One by one, 11 crystals that contain hafnium can be calculated with PBEsol in Quantum ESPRESSO. The question is which of them has a mean nearest-neighbour distance of 2.43 Å, within 0.02 Å. For each candidate, the table below gives its mean atomic mass, which is known beforehand.

| candidate | structure | mean atomic mass (u) |
|---|---|---|
| ZrHf2TiO8 | I-4 | 52.01 |
| ZrHfTi2O8 | Pmmm | 41.12 |
| HfTi2VSi4 | Pmmm | 54.69 |
| Hf2SiSnO8 | I-4m2 | 52.65 |
| HfTi3Ni4Si4 | P-43m | 55.77 |
| ZrHfSO | P-6m2 | 79.44 |
| HfTiSiC | Pmn2_1 | 66.61 |
| ZrHfN2 | C2/m | 74.43 |
| ZrHf5N6 | P2/m | 88.98 |
| MgHfO3 | cubic perovskite | 50.16 |
| HfSnO4 | P-42_1m | 60.20 |

Earlier results for crystals that contain hafnium show that those with a higher mean atomic mass mostly have a larger mean nearest-neighbour distance. This guides the choice of the next candidate. We begin with MgHfO3. Its mean nearest-neighbour distance comes out as 2.18 Å. The result is too low. Aiming higher, we pick a candidate with a higher mean atomic mass, namely HfTiSiC with 66.61 u, and obtain 2.22 Å. The value falls short, which calls for a higher mean atomic mass. Next comes ZrHfSO, with 79.44 u, and it yields 2.42 Å. That matches the target of 2.43 Å within the tolerance, so the search ends with this crystal.